## Screening crystals that contain aluminium for a given volume per atom

Which of 12 crystals that contain aluminium has a volume per atom of 15.705 Å³, within 0.300 Å³? To answer this, the volume per atom is computed with SevenNet-l3i5, using SevenNet, for one candidate at a time. The following table gives the known mean atomic mass of every candidate.

```
candidate            mean atomic mass (u)
ScAl2InN4 (P3m1)                       34
Al2CuAg2 (Immm)                        67
MgScZnAl3O8 (R3m)                      25
AlInCu2O4 (P-3m1)                      42
Lu2ScAlO6 (R3)                         52
AlIn (R-3m)                            71
Al3Co (P4_2/mnm)                       35
NbAl (P-3m1)                           60
Ba2TaAlO6 (P4/mmm)                     58
Ta2Al3Rh (P6_3/mmc)                    91
Ta3Al3N8 (P-6)                         53
MgSc2ZnAl2O8 (Imm2)                    26
```

Among crystals that contain aluminium, a higher mean atomic mass has mostly gone with a larger volume per atom in earlier results, and the search makes use of this.

The search begins with MgScZnAl3O8, and the calculation gives 10.374 Å³.

This is too low, so the next candidate should have a higher mean atomic mass: Ba2TaAlO6, with 58 u. It gives 13.300 Å³.

A straight line through the last two results places the target at a mean atomic mass of about 85 u. Of the remaining candidates, Ta2Al3Rh comes nearest, with 91 u, and it gives 15.568 Å³.

This is close enough to the target of 15.705 Å³, and the search among the crystals ends here.